This search covers 9 crystals that contain gallium, and the aim is a band gap of 1.66 eV within 0.08 eV. Candidates are calculated one by one with revPBE in GPAW 26.7.0. Structures used here come from an earlier relaxation with PBE. Known in advance, the mean atomic mass of the candidates is shown below.

| candidate | structure | mean atomic mass (u) |
|---|---|---|
| AlGaSbP | P3m1 | 62.4 |
| ScGaIn2N4 | Cmmm | 50.0 |
| Ga3As2P | Imm2 | 65.0 |
| Ga4BiAs3 | P-4m2 | 89.1 |
| Ga3InO6 | R3 | 42.0 |
| GaP | zinc blende | 50.3 |
| Ga2In4Sb3As3 | P-4m2 | 99.1 |
| GaAlN2 | I4_1/amd | 31.2 |
| GaAlSb2 | R3m | 85.1 |

Guiding the choice is a trend seen in earlier results for crystals that contain gallium, where a higher mean atomic mass mostly goes with a smaller band gap. The first candidate is Ga2In4Sb3As3, with a band gap of 0.00 eV. Too low. Next comes GaP, whose mean atomic mass is lower, at 50.3 u, and its result is 1.70 eV. With this result, the crystal sought has been found.